For MnGeO4 (Cmmm), the band gap should come to 0.457 eV, within 0.005 eV. Calculations with PBE in VASP 6.6.1 determine the shear strain between [001] and [010] needed. Calculations are available only at the following settings: 0, +1.5, +3 and +4.5 %.

Starting at +3 %, the run gives 0.424 eV. The value is below the target, but the direction is not yet known, so we try +4.5 %. This gives 0.387 eV.

A straight line through the last two runs reaches the target at about +1.7 %. The nearest available setting is +1.5 %, which gives 0.456 eV. That falls within the tolerance, which ends the search. It took three runs in total.